This entry tracks a search for the biaxial strain in the (001) plane that brings the density of Cu3AsS4 (Pmn2_1) to 4.289 g/cm³, within 0.006 g/cm³, using PBE calculations in VASP 6.6.1. Bear in mind that we can only look at 0, +0.5, +1 and +1.5 %, since those are the settings for which runs can be done here.

A first calculation at +0.5 % yields 4.337 g/cm³. The value so far is too high. Since stretching a crystal usually lowers its density, the next setting to try is +1.5 %, which gives 4.274 g/cm³. With the target bracketed by +0.5 % and +1.5 %, the next setting is +1 %, between them. The result is 4.305 g/cm³. Neither +1 % nor +1.5 % gives a result within the tolerance, although these two neighbours enclose the target of 4.289 g/cm³. A straight line between their results reaches the target near +1.26 %. The best available setting is +1.5 %, which gives 4.274 g/cm³.

The following table gathers the runs described above, listed in the sequence in which they were made.

```
strain (%)  density (g/cm³)
0.5                   4.337
1.5                   4.274
1                     4.305
```